I looked for a crystal among 11 crystals that contain gallium with a band gap of 2.338 eV, within 0.090 eV, calculating the band gap for one candidate at a time with LAK in VASP 6.6.1. The crystal structures had been relaxed with PBE before these calculations.

Each candidate's mean atomic mass is known in advance, as shown in the table below.

| candidate | structure | mean atomic mass (u) |
|---|---|---|
| GaN | zinc blende | 41.87 |
| KGaBr3 | R3c | 69.71 |
| EuGa4 | I4/mmm | 86.17 |
| AlGa5Sb5P | Cm | 84.61 |
| ScGaAu | P6_3mc | 103.88 |
| ScGa2B3As6 | P3m1 | 55.53 |
| Lu3GaO6 | R3 | 69.06 |
| Al4GaIn2Sb7 | Imm2 | 89.97 |
| AlGaIn2N4 | Fmm2 | 47.80 |
| GaInSbAs | P3m1 | 95.31 |
| Al6GaAs6N | Imm2 | 49.65 |

To choose among the candidates, I relied on earlier results for crystals that contain gallium: in these, the band gap is mostly smaller where the mean atomic mass is higher.

1. The first candidate is ScGa2B3As6, whose band gap comes out as 0.000 eV.
2. To raise the result, I turned to GaN, which has a lower mean atomic mass of 41.87 u. Its result is 2.340 eV.

The search therefore ends here, with this crystal as the one sought.